In this exercise, the minimum optical phonon frequency of 11 crystals of space group Pm that contain tin is calculated one at a time with SevenNet-0 in SevenNet 0.13.0 until one comes within 2.0 cm⁻¹ of 45.6 cm⁻¹.

Before starting, look at the volume per atom of the candidates, which earlier calculations provide:

```
candidate    volume per atom (Å³)
Zn3AlAg3Sn                   18.3
GeSn2N4                      15.7
NiCu4AgSn2                   14.9
Si3Ge2SnN8                   12.3
NiAg2Sn                      17.5
Cu3Ag3Sn2                    17.0
Ni3Ag2PdSn2                  15.6
CuAg11Sn4                    19.1
Si3Ge2SnC2                   16.6
SiGeSn2                      28.8
GeSn5N8                      16.6
```

In earlier results for crystals of space group Pm that contain tin, crystals with a larger volume per atom mostly show a lower minimum optical phonon frequency. That is the rule used here to select candidates.

First, Si3Ge2SnN8 is calculated, giving 87.5 cm⁻¹. The result is too high, so the search moves to a larger volume per atom. For CuAg11Sn4, with 19.1 Å³, the value is 27.5 cm⁻¹. Next, a linear estimate from the last two results gives a volume per atom of about 17.0 Å³, so Cu3Ag3Sn2 (17.0 Å³) is calculated. It gives 45.1 cm⁻¹. Here the search ends, since this is the crystal we wanted.